For ScTaS2 (P-3m1), the biaxial strain in the (11-20) plane is sought at which the volume per atom equals 16.671 Å³ within a tolerance of 0.050 Å³. The volume per atom is calculated with SevenNet-l3i5 using SevenNet. Calculations are available only at 0, +1.5, +3 and +4.5 %.

Starting at 0 %, the calculation gives 16.379 Å³. Because stretching a crystal usually gives it more volume, a value that is too low points to +3 % as the next setting. This run gives 17.012 Å³.

The last two results, joined by a straight line, point to about +1.4 %. The nearest available setting is used, at +1.5 %, and gives 16.676 Å³. This satisfies the tolerance. The search therefore ends, having required three runs in total.

The runs described above are listed below in the order in which they were carried out.

\begin{tabular}{lr}
\hline
strain (\%) & volume per atom (Å³) \\
\hline
0 & 16.379 \\
3 & 17.012 \\
1.5 & 16.676 \\
\hline
\end{tabular}